Which of 13 crystals of space group P3m1 that contain nitrogen has a minimum direct gap of 1.865 eV, within 0.100 eV? To find out, I calculated the minimum direct gap for one candidate at a time. I used PBEsol in GPAW. For each candidate, the volume per atom is already known from earlier work. The table shows these values.

| candidate | volume per atom (Å³) |
|---|---|
| Sc2AsN | 19.60 |
| ScAlInN3 | 10.68 |
| La2AsN | 28.34 |
| Al3BN4 | 9.44 |
| GaAl3N4 | 10.87 |
| Al6As3P2N | 19.89 |
| AlBAsN | 12.38 |
| B2PN | 8.69 |
| LuCuNCl | 16.70 |
| AlGa2N3 | 11.42 |
| Sc5Al3N8 | 11.98 |
| Y2AsN | 23.94 |
| YScAlN3 | 11.22 |

The choice of candidate follows earlier results. For crystals of space group P3m1 that contain nitrogen, the minimum direct gap mostly falls as the volume per atom rises. The first candidate is AlGa2N3. Its minimum direct gap comes out as 2.170 eV. Since the value is too high, the search moves to a larger volume per atom. The next candidate is AlBAsN, with 12.38 Å³. It gives 0.362 eV. This result is too low. So the next candidate should have a smaller volume per atom. I chose Sc5Al3N8, with a volume per atom of 11.98 Å³. It gives 1.871 eV. This crystal meets the target. No further candidates need to be checked.